**Search over biaxial strain in the (10-10) plane for a target volume per atom of HfMoN2 (P-3m1)**

The question is which biaxial strain in the (10-10) plane brings the volume per atom of HfMoN2 (P-3m1) to 10.72 Å³ within 0.02 Å³. It is answered by runs with PBE in VASP. Results can be obtained at -3, -2, -1 and 0 % only.

The search starts at 0 %. The result is 11.00 Å³. So far the value is too high. It is known that stretching a crystal usually gives it more volume. This points to -1 % as the next setting. The result is 10.86 Å³. By a straight line through the last two results, the target lies at about -2.0 %. The nearest setting available is -2 %. There the result is 10.73 Å³. This is within the tolerance. The search ends.